**Finding the right pressure for a chosen density in Zr4Al3C6 (P6_3/mmc)**

The question here is which pressure brings the density of Zr4Al3C6 (P6_3/mmc) to 5.609 g/cm³, within 0.010 g/cm³. We answer it with r2SCAN calculations in VASP. Only 0, 2.5, 5 and 10 GPa are available as settings for the runs.

The search opens at 0 GPa, with a result of 5.363 g/cm³. Physics gives a clear hint here, since pressure raises the density. As the value so far is too low, the next step is 2.5 GPa, which yields 5.426 g/cm³. The linear estimate from the last two runs is about 9.8 GPa. The nearest setting to that is 10 GPa, and the run there gives 5.603 g/cm³. That is close enough, and the search ends.